# The volume per atom of La2SnS2N2 (P-6m2) as a function of the pressure

The task is to find the pressure that brings the volume per atom of La2SnS2N2 (P-6m2) to 20.067 Å³, within 0.030 Å³. Each run is a calculation with revPBE+D3(BJ) in SIESTA. Runs are possible at 0, 1, 2 and 3 GPa, and at no other setting.

A first calculation at 0 GPa yields 20.499 Å³. The current value is too high. We recall that pressure lowers the volume per atom. This points to 2 GPa as the next setting, and the calculation gives 20.050 Å³. This lies within the tolerance of the target, so the search ends. By interpolation, the setting for exactly 20.067 Å³ is about 1.92 GPa.